## Change in volume per atom of AlCu (CsCl type) as a function of pressure

The aim is to find the pressure at which AlCu (CsCl type) has a change in volume per atom of -5.061 % to within 0.200 %. Each run is an AM05 calculation in SIESTA 5.4.2. No settings other than 2, 4, 6 and 8 GPa can be run.

At 6 GPa, the first calculation yields -3.856 %.

With the value too high and only one point so far, the next calculation is placed at 4 GPa, which yields -2.673 %.

A straight line through the two latest results crosses the target at roughly 8.0 GPa. With 8 GPa as the nearest available setting, the run gives -5.010 %.

This meets the target within the tolerance, which ends the search.